# Locating a wanted bulk modulus among crystals of space group R3m that contain tellurium

The task is to find which of 8 crystals of space group R3m that contain tellurium has a bulk modulus of 40 GPa, to within 1 GPa. Calculations with PBE+D3(BJ) in CP2K 2026.2 give the bulk modulus of one candidate at a time. Previous calculations fix the volume per atom of every candidate. The table below gathers these results.

```
candidate  volume per atom (Å³)
HgZnTe2                    31.9
GaInTe2                    32.9
CdHgTeSe                   32.3
Cd2TeSe                    32.0
LiAlTe2                    28.4
InTe                       35.6
ZnHgTeSe                   29.0
BiSbTe3                    33.0
```

Earlier results indicate that, within crystals of space group R3m that contain tellurium, the bulk modulus is mostly lower where the volume per atom is larger. This trend guides the selection. The first candidate is ZnHgTeSe, and its bulk modulus is 46 GPa. Too high, so we pick a crystal with a larger volume per atom. The choice is HgZnTe2, at 31.9 Å³, which gives 44 GPa. The value lies above the target, and BiSbTe3, with a larger volume per atom of 33.0 Å³, comes next. The calculation yields 40 GPa. This matches the target of 40 GPa, and the search stops after three runs.